For ZrHfN2 (Pmmn), we search for the biaxial strain in the (001) plane that gives an in-plane stress of 10.42 GPa within 1.00 GPa. The calculations use PBE in CP2K 2026.2. Only the settings -2, -1, +1 and +2 % are open to calculation.

Our first run uses -2 % and returns -12.24 GPa. The value so far is too low. Since more stretching needs more tensile stress, the next run moves to -1 %, which gives -5.85 GPa. A straight line through the two latest results crosses the target near +1.5 %. We therefore calculate at +2 %, the nearest setting, and get 10.15 GPa. This is close enough to the target of 10.42 GPa, which ends the search after three runs.